We search 10 crystals that contain silicon for a minimum direct gap of 5.57 eV, within 0.10 eV, calculating one candidate at a time with LDA in GPAW 26.7.0. PBE supplies the relaxed structures on which these calculations rest.

We already know the mean atomic mass of every candidate, as the table shows.

```
candidate  structure  mean atomic mass (u)
LuNbSi2O8      I-4m2                 37.67
TiSiO4            P2                 23.32
Mg2ZrSiO6         R3                 26.39
Si3GeO8          P-4                 23.74
Hf2SiGeO8       Cmmm                 48.81
SiO2          P6_222                 20.03
Si3SnO8           C2                 27.58
NbAlSi2O8      I-4m2                 25.34
Hf2SiSnO8       Cmm2                 52.65
LuScSi2O7         C2                 35.28
```

For crystals that contain silicon, earlier results link a higher mean atomic mass to a smaller minimum direct gap in most cases. We let this steer the search.

First we calculate Hf2SiGeO8, which gives a minimum direct gap of 1.36 eV. That is too low, so we turn to a crystal with a lower mean atomic mass: TiSiO4, with 23.32 u. It gives 3.82 eV. The value is too low. Next comes SiO2, whose mean atomic mass of 20.03 u is lower, and it gives 5.52 eV. This crystal meets the requirement, and we end the search.